Our task is to find the biaxial strain in the (001) plane at which NdRh3C (Pm-3m) has an in-plane stress of -2.109 GPa, within 0.400 GPa. Calculations with r2SCAN, run in VASP, will answer it. Only the settings -1.5, -0.75, +0.75 and +1.5 % are open to calculation, and no values in between can be tried.

At +0.75 %, the starting point, the result is 2.042 GPa. So far the value is too high. Physics gives a clear hint here: more stretching needs more tensile stress. Following that hint, we move to -0.75 % and obtain -2.137 GPa. This is within the tolerance, and the search ends here after two runs.